Goal: find among 12 crystals of space group R-3m one with a shear modulus of 82 GPa within 4 GPa. Candidates are calculated one after another using SevenNet-0 in SevenNet.

The following table gives the mean nearest-neighbour distance of each candidate. All values come from earlier calculations.

| candidate | mean nearest-neighbour distance (Å) |
|---|---|
| Sc3AlN4 | 2.1886 |
| BaZrN2 | 2.4338 |
| Zn6As3P | 2.5051 |
| Mg2Ni3N | 2.2740 |
| YAl4N5 | 2.1054 |
| ScTaC2 | 2.2662 |
| InFe2Co4Ge | 2.4325 |
| Na2V3Cl8 | 2.5547 |
| Zr3GeO8 | 2.1332 |
| CsMgBr3 | 2.9380 |
| Al4Ni3Ag | 2.5859 |
| LiScF4 | 2.1240 |

Earlier results for crystals of space group R-3m show a trend. Those with a larger mean nearest-neighbour distance mostly have a lower shear modulus. This guides the choice of the next candidate.

Zn6As3P is calculated first. It gives 15 GPa. Too low. So the next pick has a smaller mean nearest-neighbour distance. YAl4N5, with 2.1054 Å, gives 81 GPa. The target was 82 GPa. This crystal meets it. No further candidates are needed.